This search looked for a crystal among 16 crystals that contain gold with a density of 5.38 g/cm³, within 0.40 g/cm³. The density was computed one candidate at a time, with AM05 in Quantum ESPRESSO. For all candidates, the mean atomic mass was already available, as shown in the table.

```
candidate   structure  mean atomic mass (u)
Ag3Au      Cu3Au type                 130.1
ZnAu        CsCl type                 131.2
MnAu        CsCl type                 126.0
Ta3Au           Pm-3n                 185.0
ZnAu             R-3m                 131.2
Ta6AuSb          Pm-3                 175.6
Au6AsPS6           R3                 105.7
Ca2AuBrO2        R-3m                  64.8
Au2SnBi         P-6m2                 180.4
AuSb2        fluorite                 146.8
InAuO          P4/mmm                 109.3
Au2PdSn         P-6m2                 154.8
Al2CuAu         P-3m1                  78.6
AuPt             R-3m                 196.0
LiAu        CsCl type                 102.0
ZnAu        NiAs type                 131.2
```

The choice was guided by earlier results for crystals that contain gold, in which a higher mean atomic mass was mostly found together with a higher density. I started with ZnAu (NiAs type), which gave 12.10 g/cm³. To bring the value down, a candidate with a lower mean atomic mass was needed. The choice was Ca2AuBrO2, at 64.8 u, and its result was 5.46 g/cm³. Since this was close enough to 5.38 g/cm³, this crystal was the one looked for and the search ended after two runs.